The task is to find the strain along [1-100] under uniaxial stress at which CsScMo2O8 (P-3m1) has a volume per atom of 21.201 Å³, within 0.006 Å³. The runs use CHGNet 0.3.0 in the chgnet package. Only the following settings are available: -1, -0.5, 0, +0.5 and +1 %.

To begin, 0 % is tried, giving 21.240 Å³. The value so far is too high. Since stretching a crystal usually gives it more volume, the next setting is -1 %, which gives 21.177 Å³. A straight line through the last two runs reaches the target at about -0.62 %. The nearest available setting is -0.5 %, which gives 21.202 Å³. The search therefore ends here, after three runs, with a result close enough to 21.201 Å³.